Which of 13 crystals that contain platinum has a shear modulus of 37.70 GPa, within 3.00 GPa? We calculate the shear modulus with PET-OMat-S in UPET, one candidate after another. Previous calculations already determine the formation energy for every candidate, which the table summarises.

```
candidate     structure  formation energy (eV/atom)
Fe2Ni5Pt           Pmm2                      −0.123
Al3CoCuPt          P4mm                      −0.584
Mn5Ni2Pt3        P4/mmm                      −0.245
Ti2PtWSi4            Pm                      −0.422
Fe3Co3Ni5Pt          Pm                      −0.089
AlPtMo6            Pm-3                      −0.203
La2ZnPt          P4/mmm                      −0.697
NiPtRuSi6          P3m1                      −0.376
Pd3Pt        Cu3Au type                      −0.035
Fe3Ni5Pt2          C2/m                      −0.088
La2Pt2SiGe         Imm2                      −1.130
Ni2PtSi            Pmm2                      −0.343
Sr2AgPtAs2        P-6m2                      −0.884
```

Earlier results for crystals that contain platinum show that those with a higher formation energy mostly have a higher shear modulus. This guides the choice of candidates.

For the first candidate, Fe3Ni5Pt2, the calculation yields 110.66 GPa.

To bring the result down, we take a crystal with a lower formation energy, namely Sr2AgPtAs2 at −0.884 eV/atom. Its result is 26.56 GPa.

A straight line through the last two results crosses the target at a formation energy near −0.779 eV/atom. We therefore calculate La2ZnPt, whose formation energy of −0.697 eV/atom is closest, and get 14.35 GPa.

With La2ZnPt, the search moves away from the target instead of toward it, so the formation energy is not the only factor. We continue with Ti2PtWSi4, whose formation energy is higher at −0.422 eV/atom, because the last result is too low. This yields 57.84 GPa.

A linear estimate from the last two results places the target near a formation energy of −0.549 eV/atom. The nearest remaining candidate is Al3CoCuPt (−0.584 eV/atom), which yields 37.66 GPa.

This crystal is the one the search looks for, so it ends here.